Crystals that contain oxygen screened by maximum zone-centre phonon frequency without LO shift

Which of 10 crystals that contain oxygen has a maximum zone-centre phonon frequency without LO shift of 679.14 cm⁻¹, within 10.00 cm⁻¹? Candidates are calculated one by one with PET-OMat-S in UPET.

Candidates and their bulk modulus, from earlier calculations:

```
candidate     structure  bulk modulus (GPa)
W2TeO9           P4/mmm                 189
Li2IrMoO6            R3                 153
Ba2Zr2Ge3O12        R-3                 106
MgZnW2O8             P2                 136
BaCdSeO            Cmcm                  45
MgZrCu2O4         P-6m2                 128
ScVPb2O6         P4/mmm                 143
NaLaVO4            I4mm                 122
Re3MoO12           Cmmm                 226
FeCoO3              R-3                 191
```

Earlier results for crystals that contain oxygen show that a higher bulk modulus mostly goes with a higher maximum zone-centre phonon frequency without LO shift. This guides the choice. To begin, W2TeO9 was calculated. It gives 951.14 cm⁻¹. Above target, so Ba2Zr2Ge3O12 is chosen for its lower bulk modulus of 106 GPa. It yields 672.26 cm⁻¹. The search ends here, after two runs. This crystal is the one sought.